### Locating a prescribed maximum zone-centre phonon frequency without LO shift within crystals that contain indium

Target: a maximum zone-centre phonon frequency without LO shift of 301.23 cm⁻¹, within 20.00 cm⁻¹. Candidates: 10 crystals that contain indium. Method: r2SCAN in the unnamed code, one candidate per run.

Known values of the volume per atom, from previous calculations, for all candidates:

| candidate | structure | volume per atom (Å³) |
|---|---|---|
| GaIn6As7 | R3m | 27.694 |
| InFe | P6/mmm | 18.602 |
| ScIn3O6 | R3 | 12.495 |
| InAuO | P-42m | 19.995 |
| In4SbAs2P | P3m1 | 29.406 |
| AlIn2SbP2 | P3m1 | 26.889 |
| InCuAuSn | P3m1 | 20.363 |
| Zn2AlInO5 | P6_3/mmc | 11.348 |
| Ga2In2Sb3As | Pmm2 | 30.301 |
| In5Sb3P2 | R3m | 31.300 |

The choice of the next candidate follows a trend from earlier results for crystals that contain indium: where the volume per atom is larger, the maximum zone-centre phonon frequency without LO shift is mostly lower.

For AlIn2SbP2, the first candidate, the maximum zone-centre phonon frequency without LO shift is 424.23 cm⁻¹. The result exceeds the target. Next comes In5Sb3P2, whose volume per atom is larger at 31.300 Å³. Result: 306.12 cm⁻¹. This matches 301.23 cm⁻¹ within the tolerance. The search ends here.